**Finding the pressure that gives Al3Ga3Bi2Sb3As (Cm) the wanted lattice parameter a**

This entry searches for the pressure at which the lattice parameter a of Al3Ga3Bi2Sb3As (Cm) is 7.52 Å, allowing 0.01 Å. PBE calculations in VASP 6.6.1 supply the values. For reference, the settings that can be run are 0, 1.5, 3, 4.5 and 6 GPa. Values in between cannot be computed directly.

I start at 0 GPa, which gives 7.60 Å.
The value so far is too high. Since pressure usually shortens the lattice parameters, the next run moves to 1.5 GPa, which gives 7.52 Å.
With this result inside the tolerance, the search is complete after two runs.